This search looks among 13 crystals of space group P3m1 that contain sulfur for a band gap of 1.14 eV, within 0.10 eV, calculating one candidate at a time with r2SCAN in VASP 6.6.1. Earlier calculations give the volume per atom for each candidate, as listed below.

```
candidate,volume per atom (Å³)
ZnPbS2,26.20
Mg2Zn4Se3S3,22.16
Hg3Te2S,32.35
Cd8Te3Se4S,30.72
Ge3TeSeS,24.09
Zn3BeS4,18.30
MgZn3SeS3,21.11
CdSnPbS3,23.79
ZnCd3Se2S2,25.61
MgZn2SeS2,21.60
Mg3ZnS4,21.83
MgZn5Se3S3,21.66
Zn5HgTe3S3,25.09
```

Guiding the choice here is a trend from earlier results for crystals of space group P3m1 that contain sulfur, in which a larger volume per atom mostly comes with a smaller band gap.

First, Mg3ZnS4 is calculated, giving 3.31 eV. Since the result is too high, Cd8Te3Se4S is chosen for its larger volume per atom (30.72 Å³). It gives 0.82 eV. Since the result is too low, ZnPbS2 is chosen for its smaller volume per atom (26.20 Å³). It gives 1.09 eV. This matches the target of 1.14 eV within the tolerance, and after three runs the crystal sought has been found.